One candidate at a time, the maximum zone-centre phonon frequency without LO shift is calculated with PET-MAD-S 1.6 in UPET until one of 9 crystals that contain gallium gives 333 cm⁻¹ within 30 cm⁻¹. Each candidate's mean atomic mass is already available:

<table>
<tr><th>candidate</th><th>structure</th><th>mean atomic mass (u)</th></tr>
<tr><td>Al3Ga3PN5</td><td>P3m1</td><td>33</td></tr>
<tr><td>GaIn4Sb5</td><td>Cm</td><td>114</td></tr>
<tr><td>Al3Ga2Sb5</td><td>I-4m2</td><td>83</td></tr>
<tr><td>Al2GaP3</td><td>Imm2</td><td>36</td></tr>
<tr><td>Ga4B2As3N3</td><td>Cm</td><td>47</td></tr>
<tr><td>GaBSbN</td><td>Pmn2_1</td><td>54</td></tr>
<tr><td>Ga2Pd</td><td>I4/mcm</td><td>82</td></tr>
<tr><td>AlGa5InSb7</td><td>R3m</td><td>96</td></tr>
<tr><td>GaBAsP</td><td>Pmm2</td><td>47</td></tr>
</table>

Guide for the search: in crystals that contain gallium, earlier results pair a higher mean atomic mass mostly with a lower maximum zone-centre phonon frequency without LO shift. The first candidate, Ga4B2As3N3, gives 1672 cm⁻¹. Since the value is above the target, AlGa5InSb7 follows, with its higher mean atomic mass of 96 u. It gives 317 cm⁻¹. The target was 333 cm⁻¹, and this crystal meets it. Search stopped after two runs.